## The biaxial strain in its plane required for a set electron affinity in ZrS2 (single layer)

The task is to determine the biaxial strain in its plane that brings the electron affinity of ZrS2 (single layer) to 4.689 eV, allowing a deviation of 0.010 eV. Each run is an HSE06@PBE calculation in GPAW 26.7.0. The geometries used here come from an earlier relaxation with PBE. Consider only -2, -1, 0, +1 and +2 %, since runs at any other setting are not possible here.

We begin at 0 % and obtain 4.800 eV. The value is above the target, and a single point gives no direction. We therefore try -1 %, which gives 4.860 eV. A linear estimate based on the last two runs gives about +1.8 %. At +2 %, the nearest available setting, the result is 4.683 eV. The value is accepted. In total, three runs were made.

The runs described above are listed below in the order in which they were made.

```
strain (%)  electron affinity (eV)
0                            4.800
-1                           4.860
2                            4.683
```